CrMoN2 (P-3m1): finding the right pressure for a target lattice parameter a

We want the lattice parameter a of CrMoN2 (P-3m1) at 2.7837 Å, within 0.0009 Å, and need the pressure that gets us there. Method: MACE-MPA-0, program: MACE. The available settings are limited to 0, 2, 4 and 8 GPa, and the answer must be sought among these.

At 0 GPa the first run comes out at 2.7935 Å.

The value so far is too high. Since pressure usually shortens the lattice parameters, the next run uses 4 GPa, which gives 2.7839 Å. This falls within the tolerance of the target, and the search ends after two runs.